Finding the pressure that gives SrSnO3 (I4/mcm) the wanted refractive index at 193 nm

The question here is what pressure brings the refractive index at 193 nm of SrSnO3 (I4/mcm) to 2.647, to within 0.008. Calculations with PBEsol in GPAW answer it. For this check, the available settings are 0, 1.5, 3 and 6 GPa, so the answer has to come from one of those.

Starting at 1.5 GPa gives 2.527. Below target. To see which way to go, the next run is at 3 GPa, with 2.578. A straight line through the last two runs reaches the target at about 5.0 GPa. The nearest available setting is 6 GPa, which gives 2.646. That meets the target of 2.647 within the tolerance. The search is finished.